### Thickness of a film with (11-20) faces as a route to a target mean nearest-neighbour distance in MoN (WC type)

At which thickness of a film with (11-20) faces does the mean nearest-neighbour distance of MoN (WC type) reach 2.1405 Å, within 0.0020 Å? Calculations with PBE in SIESTA answer this. The search is limited to the settings 5.7, 7.2, 8.6 and 10.1 Å, since runs are possible there and nowhere else.

The first run, at 7.2 Å, gives 2.1268 Å.

This is below the target, and one run cannot tell which way to move. A second run at 5.7 Å gives 2.0976 Å.

That step moved away from the target. So the next run goes the other way, to 8.6 Å. It gives 2.1287 Å.

The change was in the right direction but too small. Continuing to 10.1 Å gives 2.1414 Å.

This result is close enough to the target, so no further run is needed.